The pressure at which the shortest interatomic distance of SiC (wurtzite) comes to 1.765 Å, within 0.007 Å, is sought. Calculations were performed with r2SCAN in the unnamed plane-wave code. No settings other than -2, -1, 0, 3, 7, 15, 30, 50, 75 and 100 GPa were considered in the calculations.

The value obtained in the first run, at 0 GPa, is 1.883 Å. The next run used 30 GPa, which gave 1.818 Å. This setting was chosen on the side indicated by physics, since pressure usually brings the atoms closer together and the preceding value was too high. By a linear estimate from the last two runs, the target lies at about 54.5 GPa. The run is made at the nearest available setting, 50 GPa, and gives 1.785 Å. Continuing in the same direction, a run at 75 GPa is made, as the last step fell short. It yields 1.752 Å. Although 1.765 Å is bracketed by the results for 50 GPa and 75 GPa, which are neighbouring settings, neither result is close enough to it. No finer setting is available. The best result is 1.752 Å, for 75 GPa, and linear interpolation puts the target at about 65.2 GPa.